Which share of Al replaced by Ga gives ScAl2InN4 (Imma) a lattice parameter a of 6.09 Å? The tolerance is 0.01 Å. Runs with PBEsol in VASP settle this. The permitted settings are 0, 25, 50, 75 and 100 %. Runs at other settings are not possible.

At 75 % the result is 6.17 Å.

The target is lower. With one run only, the way to go is unclear. The next run is at 25 %. It gives 6.12 Å.

The trend is right but incomplete. The run at 0 %, further along, gives 6.09 Å.

The tolerance is met. The search is complete after three runs.